# Searching crystals of four elements for a chosen Young's modulus

Among 11 crystals of four elements, one with a Young's modulus of 249.40 GPa within 8.00 GPa is the goal. We compute the Young's modulus candidate by candidate with MACE-MPA-0+D3(BJ) in MACE.

The following table reports the formation energy of each candidate as known from earlier calculations.

```
candidate     structure  formation energy (eV/atom)
ZnBeHgTe3            Cm                     -0.2321
Li4Sn2S5O            Cm                     -1.1338
Li2SnS2O             P1                     -1.2990
Ba3Hf2TiO9        P-3m1                     -3.5158
Ca2TiSnO6        P4/mmm                     -2.8235
Sr6SnPbO2        P4/mmm                     -1.6383
Al5Ga3In2N10         Pm                     -0.6597
Zn2AlGa3O8         R-3m                     -2.2013
Sc2InCu3O6         C2/m                     -2.0721
Ga3InCd2O8         R-3m                     -1.7992
Ga2In2As3N           Pm                     -0.1177
```

Earlier results for crystals of four elements show that those with a higher formation energy mostly have a lower Young's modulus, and this guides the choice of the next candidate.

1. The first candidate is Sr6SnPbO2, and its Young's modulus is 91.61 GPa.
2. To raise the result, the next candidate is Ba3Hf2TiO9, whose formation energy of -3.5158 eV/atom is lower. It gives 252.49 GPa.

With this result, the search has found the crystal it looks for.